To find a crystal with a longitudinal speed of sound of 4.9 km/s within 0.1 km/s among 13 crystals that contain titanium, candidates are calculated one after another with PET-MAD-S 1.6 in UPET.

The mean atomic mass of each candidate is already known and listed below.

```
candidate      structure  mean atomic mass (u)
Ba3TiSn2O9         P-3m1                    56
TiInN2            P4/nmm                    48
TiTaAl4             Amm2                    56
TiWMoSnS8            P-1                    59
ZrTi2NbN4           Cmmm                    42
TiAlMo2C2       P6_3/mmc                    48
HfTiN2             P-3m1                    64
TiRuGe            P4/nmm                    74
Ti2Ta2CN3           Pmm2                    64
HfTi4NbC6           P3m1                    45
TiPdSn      half-Heusler                    91
Hf2Ti3C5            R-3m                    56
TiNbRu2          Heusler                    86
```

Among crystals that contain titanium, a higher mean atomic mass mostly goes with a lower longitudinal speed of sound, according to earlier results. The search uses this trend to pick the next candidate.

First, ZrTi2NbN4 is calculated, giving a longitudinal speed of sound of 7.9 km/s. A value that is too high calls for a higher mean atomic mass, so TiNbRu2, whose mean atomic mass is 86 u, is calculated next, giving 5.6 km/s. Since the result exceeds the target, the next choice is TiPdSn, whose mean atomic mass of 91 u is higher. It yields 4.9 km/s. This is the crystal that matches 4.9 km/s, found after three runs.